## Searching crystals that contain tin for a given effective electron mass

Here we look for a crystal among 9 crystals that contain tin with an effective electron mass of 0.518 mₑ, within 0.020 mₑ, calculating the effective electron mass with mBJ in VASP 6.6.1 candidate by candidate. Each crystal structure had first been relaxed with r2SCAN, and these calculations build on that. From earlier calculations, the candidates have the following values of band gap.

| candidate | band gap (eV) |
|---|---|
| ZrSnPb2O6 (Pmm2) | 3.672 |
| SnSiO4 (P2_1) | 4.522 |
| Si3Sn3N8 (R3) | 2.427 |
| HfSi2SnO8 (Cm) | 4.550 |
| ZrHfSn2O8 (P-1) | 4.177 |
| ZrSnS4 (Imma) | 1.097 |
| ZrHf2SnO8 (I-42m) | 5.252 |
| GeSn2N4 (P2_1/m) | 1.746 |
| ZrSnPb2O6 (Fm-3m) | 3.696 |

The choice here is guided by earlier results for crystals that contain tin, where a larger band gap has mostly come with a larger effective electron mass.

The first crystal calculated is ZrSnPb2O6 (Pmm2). Its effective electron mass is 0.393 mₑ.

The value falls short, so the search turns to ZrHfSn2O8, whose band gap is larger at 4.177 eV. Its result is 0.508 mₑ.

So this is the crystal in question, and the search stops after two runs.